Finding the strain along [100] under uniaxial stress that gives Co2SiGe (P2_1) a chosen uniaxial stress

Calculations with MACE-MPA-0+D3(BJ) in MACE are used to find out at which strain along [100] under uniaxial stress the uniaxial stress of Co2SiGe (P2_1) equals -2.638 GPa, within 0.500 GPa. Only the following settings are available for runs: -1.5, -0.75, +0.75 and +1.5 %.

At -1.5 %, the starting point, the result is -4.902 GPa. At this stage the value is too low. Physics helps with the next step: more stretching needs more tensile stress. We therefore choose -0.75 %, which gives -2.356 GPa.

The result at -0.75 %, -2.356 GPa, is close enough to -2.638 GPa, and we stop after two runs. For the exact value of -2.638 GPa, interpolation between the runs gives a setting of about -0.833 %.